Among 14 crystals of space group P6_3mc, one with a band gap of 0.848 eV, within 0.050 eV, is sought. The band gap is obtained with HSEsol in VASP, one candidate per run. The calculations use geometries relaxed earlier with PBE+D3(BJ). The following table gives the known mean atomic mass of each candidate.

```
candidate  mean atomic mass (u)
SnSe2                     92.22
GaInS2                    62.17
SnS2                      60.94
WTeS                     114.50
GaInSe2                   85.62
WTeSe                    130.14
MoTeS                     85.20
SnTe2                    124.64
WSeS                      98.29
BiTeCl                   124.01
HgPbTeSe                 153.59
MoTeSe                   100.84
GaInTe2                  109.94
SnO2                      50.24
```

The candidates are crystals of space group P6_3mc. For such crystals of space group P6_3mc, earlier results link a higher mean atomic mass with a smaller band gap in most cases. The choice relies on this link.

BiTeCl is calculated first and gives 1.655 eV. To bring the value down, HgPbTeSe is calculated next, with a higher mean atomic mass of 153.59 u. It yields 0.864 eV. This is within the tolerance. The search ends after two runs with this crystal.